Screening crystals of space group R3m by band gap

The goal is a band gap of 2.31 eV, within 0.05 eV. There are 14 crystals of space group R3m to choose from, and each is calculated with WC in FLEUR MaX-R8.1 only when needed. Structures were not relaxed with the method used here but earlier, with PBEsol.

Known in advance is the mean atomic mass of each candidate, as listed here:

```
candidate  mean atomic mass (u)
HfTiN2                    63.59
MgTiO3                    24.03
SnPbSbCl                 120.78
YSc3In3N7                 47.59
YSc3Ga3N7                 37.93
MgGeN2                    31.24
CdZnS2                    60.48
TiWN                      81.90
SiGe2Sn                   73.01
MgHgTeSe                 107.87
InCdBiTe                 140.95
CsGeI3                   117.25
YSc3Al3N7                 28.77
CdSnTeSe                 109.42
```

To pick the next candidate, we use a trend seen in earlier results for crystals of space group R3m: a higher mean atomic mass mostly comes with a smaller band gap. We start with MgHgTeSe. Its band gap comes out as 0.20 eV. With the value below the target, MgTiO3 is chosen for its lower mean atomic mass of 24.03 u. It yields 2.29 eV. That is within the tolerance, so this crystal is the answer, found after two runs.